Which of 9 crystals of space group F-43m has a maximum atomic spin moment of 3.86 μB, to within 0.09 μB? The maximum atomic spin moment is calculated for one candidate at a time, with PBEsol in Quantum ESPRESSO.

For each candidate the mean nearest-neighbour distance is known from earlier work, and the values are shown below.

```
candidate,mean nearest-neighbour distance (Å)
TiNi4PbO8,1.946
MnInAgPd,2.768
TiNi4SiO8,1.824
MnCoAgGe,2.597
CsRbKCrF6,2.220
TiNi4GeO8,1.879
MnCr4FeS8,2.320
TiNi4SnO8,1.947
Al4FeHgSe8,2.506
```

Among crystals of space group F-43m, a larger mean nearest-neighbour distance has mostly gone with a larger maximum atomic spin moment in earlier results. This helps us decide which candidate to try.

The first candidate is TiNi4PbO8, whose maximum atomic spin moment comes out at 1.45 μB. To bring the value up, we pick a crystal with a larger mean nearest-neighbour distance: MnInAgPd, at 2.768 Å. This gives 3.88 μB. The target of 3.86 μB is met within the tolerance, so this is the crystal we wanted.